Target: a minimum direct gap of 3.540 eV for AlGaB2N4 (R3m), within 0.010 eV. The setting to vary is the pressure. All runs use PBEsol in VASP. Only 0, 3, 6 and 9 GPa can be used. Other settings are not available for runs.

The first run is at 0 GPa. It gives 3.518 eV. No setting lies past the one used first. That first value was too low. The search can therefore move in one direction only. It moves to 6 GPa, which gives 3.610 eV. The target lies between the results at 0 GPa and 6 GPa. The next run is at 3 GPa, between them. It gives 3.566 eV. No setting meets the target. Its value, 3.540 eV, falls between the results for 0 GPa and 3 GPa. These two settings are neighbours. Both miss by more than the tolerance. 0 GPa comes closest, with 3.518 eV. Linear interpolation puts the target at about 1.4 GPa.